Which of 10 films with (11-20) faces has an ionisation energy of 5.23 eV, within 0.03 eV? Candidates were calculated one after another with PBEsol in Quantum ESPRESSO. For each candidate, the table below lists the band gap from earlier calculations.

\begin{tabular}{lrrr}
\hline
candidate & crystal structure & film & band gap (eV) \\
\hline
GaIn4Sb2P3(11-20) & R3m & 6.4 Å & 0.368 \\
AlSb(11-20) & wurtzite & 13.1 Å & 1.020 \\
AlGaInP3(11-20) & P3m1 & 7.9 Å & 1.268 \\
GaCuS2(11-20) & P3m1 & 7.5 Å & 1.032 \\
CdPb3S4(11-20) & R-3m & 10.2 Å & 0.567 \\
Li2NbSbO6(11-20) & R-3 & 10.3 Å & 2.260 \\
In4AsP3(11-20) & R3m & 10.5 Å & 0.933 \\
CaZn2SbAs(11-20) & P3m1 & 8.5 Å & 0.742 \\
Cd5Te4S(11-20) & R3m & 4.5 Å & 1.983 \\
AlIn3N4(11-20) & P3m1 & 5.1 Å & 0.459 \\
\hline
\end{tabular}

The choice of the next candidate was based on earlier results for films with (11-20) faces, in which a larger band gap mostly accompanies a higher ionisation energy.

The first candidate, Cd5Te4S(11-20), gives an ionisation energy of 5.47 eV.

Being too high, the value calls for a smaller band gap. For AlGaInP3(11-20), with 1.268 eV, the result is 5.46 eV.

Next, AlSb(11-20) was chosen for its smaller band gap of 1.020 eV, since the previous value was too high. It yields 4.95 eV.

Following the linear estimate of about 1.156 eV for the band gap, the next candidate was GaCuS2(11-20) (1.032 eV), which yields 5.24 eV.

The search among crystals stopped here, with the sought crystal identified after four runs.